**Which of the crystals that contain copper reaches the wanted formation energy**

Among 10 crystals that contain copper, the aim is to find a crystal with a formation energy of −2.21 eV/atom, within 0.09 eV/atom. Each candidate is calculated in turn, using SevenNet-0 in SevenNet.

The table below gives the mean atomic mass of each candidate, which is available before the search begins.

<table>
<tr><th>candidate</th><th>structure</th><th>mean atomic mass (u)</th></tr>
<tr><td>NaCoCuS2</td><td>P3m1</td><td>41.9</td></tr>
<tr><td>Cu5HgSbO6</td><td>P-31c</td><td>56.6</td></tr>
<tr><td>Al5Cu3Ag2</td><td>C2/m</td><td>54.1</td></tr>
<tr><td>Co2CuRu</td><td>Cm</td><td>70.6</td></tr>
<tr><td>LaScCu2O4</td><td>C2/m</td><td>46.9</td></tr>
<tr><td>In2CuPSe2</td><td>I-4m2</td><td>80.4</td></tr>
<tr><td>ScAlCu2O4</td><td>P-3m1</td><td>32.9</td></tr>
<tr><td>InCuO2</td><td>P3m1</td><td>52.6</td></tr>
<tr><td>In3Cu5</td><td>P-6m2</td><td>82.8</td></tr>
<tr><td>Fe2Co3Cu3</td><td>P-4m2</td><td>59.9</td></tr>
</table>

Earlier results for crystals that contain copper indicate that a higher mean atomic mass mostly goes with a higher formation energy, and the workflow uses this to choose among the candidates.

The search starts with InCuO2, and the calculation gives −0.91 eV/atom.

This is too high, so the next candidate should have a lower mean atomic mass. The choice is ScAlCu2O4, whose mean atomic mass is 32.9 u, and it gives −2.19 eV/atom.

This crystal satisfies the target within the tolerance, which ends the search after two runs.